This search looks for the biaxial strain in the (100) plane at which the strain normal to the plane of In8Sb3As2P3 (Pm) hits -1.29 % to within 0.30 %, using SevenNet-0 as implemented in SevenNet. Only -3, -1.5, +1.5 and +3 % are available as settings for a run.

The first run, at +3 %, gives -2.85 %.

Our last value was too low, and since a crystal that is stretched in a plane usually gets thinner across it, we know where to look next. The run at -1.5 % gives 1.51 %.

Fitting a straight line to the last two runs gives an estimate of about +1.4 %. We take +1.5 %, as close as we can get, and obtain -1.45 %.

That is within the tolerance, so the search ends here.